Our aim is to tune the share of S replaced by Se until the lattice parameter c of PtS (P4_2/m) equals 7.034 Å within 0.010 Å, with every step computed using GFN1-xTB in tblite. Runs can be made at 0, 12.5, 50 and 100 %, but not at values in between or beyond these.

We begin at 0 %, where the calculation yields 6.757 Å. With the first setting at the end of the range giving a value that is too low, there is only one direction left in which to look. The search therefore continues with 50 %, which yields 6.890 Å. The previous step moved toward the target without reaching it. We therefore continue to 100 %, where the result is 7.032 Å. Since this is within the tolerance, no further runs are needed, and the search ends after three runs.